The task: find the strain along [0001] under uniaxial stress at which Th2Sn3Bi3 (R-3m) has a transverse strain of -0.411 %, to within 0.090 %. We compute with PBEsol in the unnamed plane-wave code. Only -3, -1.5, +1.5 and +3 % are available as settings for the runs.

The search begins at +3 %, which gives -0.809 %. The current result is too low. We use the fact that a crystal that is stretched in one direction usually shrinks across it and choose -1.5 % as the next setting. This run gives 0.440 %.

The last two runs, joined by a straight line, reach the target near +1.6 %. The run at +1.5 %, the nearest setting, returns -0.438 %. With this run the target -0.411 % is met within the tolerance. The search is complete after three runs.